At what pressure would the lattice parameter a of HfRuSn2O6 (P4/mmm) reach 4.058 Å, within 0.006 Å? Calculations with SevenNet-l3i5 in SevenNet were used to find out. Only a fixed set of settings was available for the simulations: 0, 4, 8 and 16 GPa.

The first run, at 8 GPa, gave 3.994 Å.

The value so far was too low. Since pressure usually shortens the lattice parameters, the next run used 0 GPa, which gave 4.058 Å. The value was within the tolerance of the target, which ended the search after two runs.